Using PBE+D3(BJ) in SIESTA, we calculate the ionisation energy of 10 films that contain oxygen one at a time until one comes to 4.3 eV, within 0.2 eV. The calculations start from structures that had already been relaxed with PBE. From earlier calculations, the band gap of each candidate is already known, and the table below lists these values.

| candidate | crystal structure | film | band gap (eV) |
|---|---|---|---|
| CdSO4(100) | Pmn2_1 | 9.9 Å | 2.68 |
| MgZnO2(100) | Pmn2_1 | 9.9 Å | 2.19 |
| LaLuO3(001) | Pnma | 8.7 Å | 3.30 |
| Mg2ZnCdO4(11-20) | R3m | 6.2 Å | 1.23 |
| K4I2O(100) | I4/mmm | 13.4 Å | 1.22 |
| Ga2O3(110) | C2/m | 9.0 Å | 1.81 |
| AlGaCu2O4(11-20) | P-3m1 | 5.9 Å | 1.07 |
| Mg3ZnO4(11-20) | R-3m | 7.6 Å | 1.32 |
| SiGeO4(100) | P2_1 | 4.4 Å | 4.20 |
| GeO2(100) | rutile | 4.5 Å | 2.44 |

Within films that contain oxygen, earlier results show the band gaps and ionisation energies mostly rising together, with a larger band gap usually meaning a higher ionisation energy. This is what guides our choice.

Starting with GeO2(100), we get 8.4 eV.

The value is too high. K4I2O(100) has a smaller band gap, namely 1.22 eV, so it comes next, giving 2.5 eV.

Going by a linear estimate through the last two results, the target lies at a band gap near 1.59 eV. Among the remaining crystals, Ga2O3(110) is closest with 1.81 eV, and it gives 6.8 eV.

Drawing a straight line through the last two points, we expect the target at a band gap of roughly 1.47 eV. Mg3ZnO4(11-20), with 1.32 eV, is nearest among those left. Its result is 4.3 eV.

With this result inside the tolerance, the search has found its crystal after four runs.